Screening crystals that contain gallium for a target effective hole mass

Out of 10 crystals that contain gallium, the goal is one with an effective hole mass of 0.404 mₑ, within 0.040 mₑ. Candidates are calculated one after another with PBE in CP2K 2026.2. The crystal structures were relaxed beforehand with PBEsol, not with the method used for these values.

Earlier calculations give the following minimum direct gaps for the candidates:

```
candidate,structure,minimum direct gap (eV)
Al2Ga3InN6,P31m,2.2
LuGaO3,C2/m,2.9
AlGa2AsP2,Imm2,1.6
AlGaInAs3,Cm,0.6
Ga2InAs2P,I-4m2,0.4
AlGa4In2N7,Imm2,0.9
YSc3Ga2N6,Cm,2.0
ScAl3Ga2N6,Cm,3.2
AlGa2In3N6,P3m1,0.5
YScGa2O6,P2_1/c,2.3
```

A rule of thumb from earlier work on crystals that contain gallium: where the minimum direct gap is larger, the effective hole mass is mostly larger. This guides the choice here.

1. The first candidate is YScGa2O6, and its effective hole mass comes out at 1.178 mₑ.
2. Too high. A smaller minimum direct gap should help, so AlGa4In2N7 is next, with a minimum direct gap of 0.9 eV, and it gives 0.385 mₑ.

So this crystal is the one, found after two runs.